For SiSn (Fmmm), we want the biaxial strain in the (010) plane that gives a volume per atom of 27.318 Å³ within 0.060 Å³. Calculations with PBEsol in VASP settle this. Runs are possible only at the following settings: -3.6, -2.4, -1.2 and 0 %.

Our first run is at 0 %. It yields 28.242 Å³. The value so far is too high. Since stretching a crystal usually gives it more volume, the next run uses -1.2 %, which gives 27.857 Å³. A straight line through the two latest results hits the target at about -2.9 %. The closest setting is -2.4 %, with a result of 27.496 Å³. The last step went the right way but not far enough, so we go further, to -3.6 %. It gives 27.198 Å³. No setting meets the target of 27.318 Å³. The neighbouring settings -3.6 % and -2.4 % give results on either side of it, but neither falls within the tolerance. The closer one is -3.6 %, with 27.198 Å³. A straight line between the two results reaches the target at about -3.1 %.